Among 12 crystals that contain tellurium, the aim is to find one whose longitudinal speed of sound is 3.6 km/s, within 0.1 km/s. Each candidate is calculated in turn with r2SCAN using the unnamed code.

The table below lists the mean nearest-neighbour distance of every candidate, taken from earlier calculations.

| candidate | structure | mean nearest-neighbour distance (Å) |
|---|---|---|
| Zr2TeSO2 | P2_1 | 2.30 |
| In2Ag2TeSe3 | Fmm2 | 2.65 |
| MgGa2Te3Se | P1 | 2.55 |
| InAgTeSe | Pmm2 | 2.68 |
| MgGaInTe4 | I-4 | 2.69 |
| GeTe | rock salt | 2.99 |
| MgHgTe2 | R3m | 2.81 |
| AgInTe2 | I-42d | 2.80 |
| ZnHg2TeS2 | Imm2 | 2.47 |
| GePb4Te5 | R-3m | 3.19 |
| HgTe | P3_221 | 2.71 |
| Al2HgTe4 | P-42m | 2.68 |

For crystals that contain tellurium, earlier results suggest that the longitudinal speed of sound is mostly lower where the mean nearest-neighbour distance is larger. The choice of candidates follows this trend. The search starts with HgTe, whose longitudinal speed of sound comes out as 1.8 km/s. Too low, so Zr2TeSO2 is tried next, with a smaller mean nearest-neighbour distance of 2.30 Å. Its result is 5.5 km/s. A linear estimate places the target at a mean nearest-neighbour distance of about 2.51 Å. The nearest candidate still available is ZnHg2TeS2, with 2.47 Å, and its result is 3.4 km/s. The search ended without a match. Judging by the results so far and the rule that guided the search, the wanted crystal should have a mean nearest-neighbour distance between 2.30 Å and 2.47 Å, but none of the untried candidates falls in that range. The closest result was that of ZnHg2TeS2, at 3.4 km/s.